Using GFN1-xTB in tblite 0.8.0, I look for the biaxial strain in the (110) plane at which the band gap of C (diamond) equals 5.61 eV, within 0.06 eV. Runs are available at 0, +1, +2 and +3 % and at no other setting.

At +3 %, the first result is 5.17 eV.

Too low on the first run, at a setting that cannot be pushed further: so the remaining candidates all lie on one side. The next run uses +1 % and gives 5.74 eV.

The target lies between the results at +1 % and +3 %, so I try +2 %, which lies between them. It gives 5.45 eV.

Neither +1 % nor +2 % gives a result within the tolerance, although they are neighbours and 5.61 eV lies between their results. There is no setting in between to try. The closest is +1 %, at 5.74 eV, and a straight line between the two results suggests about +1.4 %.